Net spin moment per atom as a selection criterion for crystals of space group F-43m that contain oxygen

The task is to find, among 12 crystals of space group F-43m that contain oxygen, one with a net spin moment per atom of 0.208 μB to within 0.050 μB. Candidates are calculated one by one with PBE+U in VASP. The volume per atom of each candidate is known from earlier calculations and is listed below.

| candidate | volume per atom (Å³) |
|---|---|
| CrNi4GeO8 | 10.3 |
| MgNi5O8 | 10.2 |
| MnFeNi4O8 | 10.5 |
| MnZnCo4O8 | 9.9 |
| Ni6SbPO12 | 10.4 |
| Al4CdCuO8 | 10.3 |
| CdFeNi4O8 | 11.0 |
| MnZnNi4O8 | 10.4 |
| ZnFe4CoO8 | 11.1 |
| Mn4ZnAlO8 | 11.2 |
| VZnNi4O8 | 10.6 |
| ZnCo5O8 | 9.6 |

In earlier results for crystals of space group F-43m that contain oxygen, those with a larger volume per atom have mostly shown a larger net spin moment per atom. The search makes use of this. The first candidate is MnZnNi4O8, with a net spin moment per atom of 0.643 μB. With the result above the target, MnZnCo4O8 follows, having a volume per atom of 9.9 Å³, which is smaller. Its result is 0.357 μB. The straight line through the two most recent results meets the target at a volume per atom of about 9.6 Å³. Nearest of the rest is ZnCo5O8, at 9.6 Å³, with a result of 0.214 μB. As the value meets the target of 0.208 μB within the tolerance, the search ends with this crystal.